We now seek, among 11 crystals that contain niobium, a crystal with a formation energy of -0.6490 eV/atom, allowing 0.1000 eV/atom. The formation energy is obtained with PBEsol in VASP 6.6.1 for one candidate after another.

For each candidate, the mean nearest-neighbour distance is already known from previous calculations, and the table below gathers them.

| candidate | mean nearest-neighbour distance (Å) |
|---|---|
| Hf2NbMoC4 (Cmm2) | 2.2174 |
| LaScTaNbO8 (I-4) | 1.9572 |
| TaNbMo2 (P2/m) | 2.7409 |
| TaNb2 (I4/mmm) | 2.8260 |
| TaNbSi4 (Amm2) | 2.5120 |
| TiNbAl3RhRu4 (Amm2) | 2.5574 |
| ZrHfNbSe6 (P3m1) | 2.7445 |
| Nb3WC2 (Cm) | 2.1460 |
| LiNbO3 (P4/mbm) | 2.0452 |
| ZrTaNb2N4 (Pmm2) | 2.1956 |
| TiTaNb2 (Pmmm) | 2.8111 |

In earlier results for crystals that contain niobium, the crystals whose mean nearest-neighbour distance is larger mostly have a formation energy that is higher. This trend guides the choice. For TiTaNb2, the first candidate, the calculation gives a formation energy of 0.0316 eV/atom. Too high. Following the rule of thumb, we choose TiNbAl3RhRu4, whose mean nearest-neighbour distance of 2.5574 Å is smaller, and find -0.6831 eV/atom. This crystal satisfies the search, which ends here after two runs.